The task: find, among 14 crystals of space group F-43m that contain tin, a crystal whose elastic constant C11 is 216 GPa, within 9 GPa. Each candidate gets its own PET-OMat-S calculation in UPET. The next table collects the volume per atom for each candidate, as found in earlier calculations.

| candidate | volume per atom (Å³) |
|---|---|
| Ni2CuSn | 13.4 |
| MnGaNiSn | 16.2 |
| InAuPdSn | 20.6 |
| MnAlNiSn | 15.7 |
| Hf5SnN8 | 13.4 |
| CuAgPdSn | 16.7 |
| LiZnAuSn | 18.2 |
| CuAgPtSn | 16.8 |
| NiCuAuSn | 15.8 |
| NbNi4Sn | 13.3 |
| LiInAuSn | 21.1 |
| CoNiCuSn | 13.4 |
| Cu2AuSn | 16.5 |
| Zr5SnN8 | 13.8 |

Among crystals of space group F-43m that contain tin, a larger volume per atom mostly goes with a lower elastic constant C11, according to earlier results. This guides our next pick. The first candidate is NiCuAuSn. It gives 90 GPa. We need a higher value, so we choose NbNi4Sn, with a smaller volume per atom of 13.3 Å³. Its result is 219 GPa. With this crystal the search is complete after two runs, since it is the one we are looking for.